To find a band gap of 4.039 eV, within 0.100 eV, among 10 crystals that contain tellurium, I ran PBE0 calculations in VASP for one candidate after another. These values refer to structures relaxed beforehand with PBEsol.

The mean atomic mass is already known for all candidates:

```
candidate         structure  mean atomic mass (u)
Cd6TeS5                P31m                 80.20
ZnHgTeS                P3m1                106.41
Li2Te          antifluorite                 47.16
Pb5TeSe2S2             I4mm                138.57
CdTe                 P6_3mc                120.00
Ru2TeSe3               P2_1                 94.44
Mg4Te2SeS              Amm2                 57.93
BaLiTeF              P4/nmm                 72.72
MgCdTe2                P3m1                 97.98
Li2AlGaTe2Se2            P1                 65.47
```

For crystals that contain tellurium, previous results indicate that the mean atomic mass and the band gap tend to move in opposite directions: where the mean atomic mass is higher, the band gap is mostly smaller. This informs the order of candidates.

The calculation for CdTe, the first candidate, gives 2.277 eV. Since the result is below the target, I chose a crystal with a lower mean atomic mass, namely BaLiTeF (72.72 u), which gave 4.108 eV. At 4.108 eV, BaLiTeF satisfies the target of 4.039 eV, after two runs in total.